Question: which of 12 crystals that contain titanium has a formation energy of -1.2489 eV/atom, within 0.1000 eV/atom? The formation energy is calculated with LDA in SIESTA 5.4.2, one candidate at a time.

The table below gives the mean nearest-neighbour distance of every candidate. These values come from earlier calculations.

\begin{tabular}{lrr}
\hline
candidate & structure & mean nearest-neighbour distance (Å) \\
\hline
TiAl9Ni2Pt3 & R3 & 2.473 \\
MgTiO3 & P4mm & 1.875 \\
TiTaNbN3 & Imm2 & 2.122 \\
TiTa2W2C5 & C2/m & 2.136 \\
Ti4AlN3 & P6\_3/mmc & 2.153 \\
ZrHfTiS6 & R3 & 2.444 \\
Sr2ZrTiO6 & P4/mmm & 2.117 \\
TiMoN & P3m1 & 2.058 \\
Hf2TiSnSe4S4 & Cm & 2.510 \\
Ti2NbVSe8 & Pmmm & 2.470 \\
Ti4VCN4 & R3m & 2.079 \\
Ti2InN & P6\_3/mmc & 2.283 \\
\hline
\end{tabular}

Among crystals that contain titanium, those with a larger mean nearest-neighbour distance mostly have a higher formation energy. The search uses this.

The search starts with MgTiO3. The result is -3.1664 eV/atom. Below the target. A larger mean nearest-neighbour distance is needed, so Ti2InN comes next, with 2.283 Å. Its result is -1.4788 eV/atom. This is too low. The next candidate is ZrHfTiS6, whose mean nearest-neighbour distance is larger, at 2.444 Å. It gives -1.7318 eV/atom. The rule of thumb fails for ZrHfTiS6. Its result lies further from the target. Other things than the mean nearest-neighbour distance matter too. Search continues. Since the value is below the target, we move to a larger mean nearest-neighbour distance and take Hf2TiSnSe4S4, whose mean nearest-neighbour distance is 2.510 Å. The result is -1.2099 eV/atom. This crystal meets the target. Done.